The mean nearest-neighbour distance across crystals that contain nickel and the search for a chosen value

This section seeks, among 13 crystals that contain nickel, a crystal whose mean nearest-neighbour distance equals 2.724 Å to within 0.010 Å, with each candidate calculated in turn using PET-MAD-S 1.6 as implemented in UPET. The search can draw on the mean atomic mass, known for every candidate and set out in the table below.

| candidate | structure | mean atomic mass (u) |
|---|---|---|
| Ti3NiSi4 | Pmc2_1 | 39 |
| HfGaNi | P-62m | 102 |
| LaYNi2S6 | P4/mmm | 54 |
| NiPdSiGe | Pmn2_1 | 66 |
| FeNi2S4 | spinel | 43 |
| NiCuAgSn | F-43m | 87 |
| ZrNiGe | Pnma | 74 |
| La2Ni7 | R-3m | 77 |
| Al8NiCuMo2 | P4/mmm | 44 |
| NiPtSi2 | Pmn2_1 | 77 |
| Al4Ni3 | R-3m | 41 |
| YNiBi | half-Heusler | 119 |
| Al2NiPt | Pmn2_1 | 77 |

Among crystals that contain nickel, a higher mean atomic mass has mostly gone together with a larger mean nearest-neighbour distance in earlier results, which provides a guide for the search.

The search opens with Al2NiPt, for which the mean nearest-neighbour distance comes to 2.497 Å. With the value too low, the next choice is HfGaNi, which has a higher mean atomic mass of 102 u and gives 2.549 Å. The result lies below the target, so the next candidate should have a higher mean atomic mass. This is YNiBi, whose mean atomic mass is 119 u, and it yields 2.795 Å. Across the three runs carried out, no crystal met the requirement. The guiding rule and the values already obtained indicate that the desired mean atomic mass should lie between 102 u and 119 u, and because none of the untried candidates falls inside these bounds, the search was brought to an end. The nearest value was found for YNiBi, namely 2.795 Å.